The aim here is to find the thickness of a film with (11-20) faces at which AlBPN (P3m1) attains a mean nearest-neighbour distance of 1.717 Å, to within 0.002 Å. The answer comes from calculations with r2SCAN, run in the unnamed code. Calculations are available only at the following settings: 6.3, 7.9, 9.5 and 11.1 Å.

The first run, at 11.1 Å, gives 1.724 Å.

With the extreme setting of the first run giving too high a result, every remaining candidate lay on a single side of it. Of these, 7.9 Å was tried next, and the calculation returned 1.708 Å.

Since the target falls between the values found at 7.9 Å and 11.1 Å, a setting in between, 9.5 Å, is tried next. The result is 1.716 Å.

That is close enough to the target of 1.717 Å, so the search stops after three runs.

The runs described above are gathered here in a single table, arranged in the order of their execution.

| thickness (Å) | mean nearest-neighbour distance (Å) |
|---|---|
| 11.1 | 1.724 |
| 7.9 | 1.708 |
| 9.5 | 1.716 |